Adjusting biaxial strain in the (0001) plane to reach a chosen density in LaLuAl2O6 (R32)

This search looks for the biaxial strain in the (0001) plane at which LaLuAl2O6 (R32) reaches a density of 7.33 g/cm³, within 0.02 g/cm³. I ran the calculations with PBEsol in VASP 6.6.1. The available settings are limited to -1.2, 0, +1.2 and +2.4 %, and I have no runs at any other value.

I started at 0 % and obtained 7.46 g/cm³. So far the result is too high. It is known that stretching a crystal usually lowers its density. On that basis I continued with +1.2 %, which gave 7.33 g/cm³. The result lies within the tolerance of the target, so no further runs are needed.